Which of these 8 crystals that contain phosphorus has a minimum direct gap of 2.4 eV, within 0.1 eV? We calculate the minimum direct gap with PBEsol0 in PySCF 2.15.1, one candidate at a time. The structures used here had already been relaxed with another method, r2SCAN.

The mean atomic mass of all candidates is known beforehand and is given in the table.

```
candidate   structure  mean atomic mass (u)
B4SbAsP2         Pmm2                 37.73
Al3InP3N         Pmm2                 37.84
Al3InSbP3        Pmm2                 51.31
AlIn2SbP2        Imm2                 73.39
Al3InAsP3        Pmm2                 45.45
Al3AsP2          P3m1                 36.30
AlIn2SbP2       I-4m2                 73.39
AlIn3As2P2         C2                 72.90
```

For crystals that contain phosphorus, earlier results give a useful rule: the mean atomic mass and the minimum direct gap mostly move in opposite directions, so a higher mean atomic mass points to a smaller minimum direct gap. We let this guide the search.

Our first calculation is for AlIn3As2P2, with a result of 1.8 eV. Since we are below the target, we move to a lower mean atomic mass. The candidate is Al3InSbP3 (51.31 u), and it gives 2.2 eV. Fitting a straight line through the last two points, we aim for a mean atomic mass of about 40.52 u. That leads us to Al3InP3N (37.84 u), which gives 2.3 eV. So this crystal fits the target within the tolerance, and we stop here.